A target mean nearest-neighbour distance of 2.536 Å for Zn3CdTe2Se2 (Pm), within 0.002 Å, is approached by varying the biaxial strain in the (001) plane, with each run computed using PBEsol in VASP 6.6.1. The accessible settings were limited to -2.4, -1.2, 0, +1.2 and +2.4 %, and no intermediate values were considered.

The search is started at 0 %, where 2.519 Å is obtained.

The current value was too low. Given that stretching a crystal usually moves its atoms apart, a run at +2.4 % was carried out, and 2.536 Å was found. This result is within the tolerance, so the search was concluded.